**Adjustment of strain along [0001] under uniaxial stress to reach the required density of ScAlO3 (R32)**

For ScAlO3 (R32), the strain along [0001] under uniaxial stress is varied until the density equals 3.985 g/cm³ within 0.004 g/cm³. Each run is a rigid-ion Morse calculation in LAMMPS. The accessible settings are limited to -2.4, -1.2, 0, +1.2 and +2.4 %.

Run 1 at -1.2 %: 3.965 g/cm³.

Status: too low. Because stretching a crystal usually lowers its density, the search moves to -2.4 %, which yields 3.987 g/cm³.

The result meets the target of 3.985 g/cm³ within tolerance. The search ends after two runs.

For reference, interpolating between runs gives about -2.29 % for exactly 3.985 g/cm³.